# Which biaxial strain in the (0001) plane brings MgZnO2 (R-3m) to the target minimum direct gap?

The aim is to find the biaxial strain in the (0001) plane at which MgZnO2 (R-3m) reaches a minimum direct gap of 4.685 eV, to within 0.020 eV. We use HSE06@PBE calculations, run in GPAW 26.7.0. The crystal structures used here had been relaxed beforehand with PBE. The workflow supports runs at -2, -1, 0, +1 and +2 % and at no other settings.

The first run, at 0 %, gives 4.539 eV. That is too low, and one run does not tell us which way to go, so we try a second run at -1 %. It gives 4.614 eV. The linear estimate from the last two runs is about -1.9 %. The nearest setting we can use is -2 %, and it gives 4.684 eV. That is within the tolerance, so the search stops here.